We seek the share of Mg replaced by Zn that brings the lattice parameter c of Mg3Si2GeP6 (P31m) to 6.5749 Å, within 0.0100 Å, using SevenNet-l3i5 calculations in SevenNet. Restriction: the setting is limited to 0, 33.3, 66.7 and 100 %.

Starting at 66.7 %: 6.3718 Å. Since the value is too low and one run cannot show the direction, the next run is at 100 %. It gives 6.2867 Å. The last step went the wrong way, so 33.3 %, on the other side, is next. It gives 6.4710 Å. The last step went the right way but not far enough, so 0 %, further on, is next. It gives 6.5764 Å. This is within the tolerance, and the search ends. Interpolation between the runs places exactly 6.5749 Å at about 0.5 %.

Each run described above appears below, listed in the order it was made.

```
share replaced (%)   c (Å)
66.7                6.3718
100                 6.2867
33.3                6.4710
0                   6.5764
```